At which share of Pt replaced by Pd does the Debye temperature of Cs2Pt3S4 (Fmmm) reach 151.32 K, within 0.80 K? Calculations with PET-MAD-S 1.6 in UPET answer this. Only the settings 0, 33.3, 66.7 and 100 % are available for calculation.

Starting at 0 %, we get 142.69 K. No setting lies past the first one, and that first run gives a value that is too low. The search therefore turns to the remaining side and tries 33.3 %, which produces 148.92 K. The change moved the result toward the target but not all the way. A run at 100 % gives 168.29 K. Since the runs at 33.3 % and 100 % bracket the target, the next one goes to 66.7 %, which yields 153.13 K. The target of 151.32 K lies between the results for 33.3 % and 66.7 %, two neighbouring settings, yet neither result falls within the tolerance. The closer one is 66.7 %, with 153.13 K. A straight line between the two results reaches the target at about 52 %.